Which thickness of a film with (010) faces yields the wanted density of states near the Fermi level in Al3CoRhRu (Amm2)

The goal is the thickness of a film with (010) faces at which Al3CoRhRu (Amm2) has a density of states near the Fermi level of 0.78 states/eV per atom, to within 0.03 states/eV per atom. Each run uses PBEsol in Quantum ESPRESSO 7.5. The available settings are 4.1, 6.2, 8.3 and 10.3 Å. No others can be computed.

We start at 8.3 Å and get 0.71 states/eV per atom.

The result lies below the target. Which way to move is not yet clear, so a second run follows at 6.2 Å. It gives 0.79 states/eV per atom.

That is within the tolerance, so no further run is needed. Total: two runs.